This section searches for the share of Cu replaced by Pd that gives CuRh (WC type) a mean nearest-neighbour distance of 2.6821 Å, within 0.0040 Å, using PET-OMat-S in UPET. The workflow can run calculations only at 0, 33.3, 66.7 and 100 %.

The first run, at 33.3 %, gives 2.6664 Å. The value is too low. With only one run we cannot tell the direction, so we try 0 % next and get 2.6523 Å. A straight line through the last two runs reaches the target at about 70 %. The nearest setting available is 66.7 %, which gives 2.6824 Å. This meets the target within the tolerance, and the search is complete after three runs.